This section determines the thickness of a film with (11-20) faces at which the band gap of ZnInAsSe (R3m) reaches 1.74 eV, within 0.06 eV. The question is answered by calculations with HSE06 in the unnamed code. The set of permitted settings comprises 4.2, 8.3, 12.5 and 16.7 Å and nothing beyond these.

The first run, at 8.3 Å, gives 2.02 eV. This value is too high, and a single run does not indicate in which direction to proceed. A second run is therefore made at 16.7 Å, giving 1.54 eV.

Since the runs at 8.3 Å and 16.7 Å enclose the target, a setting between them, 12.5 Å, is chosen next. It yields 1.74 eV. With this result the target of 1.74 eV is met within the tolerance, and the search is complete.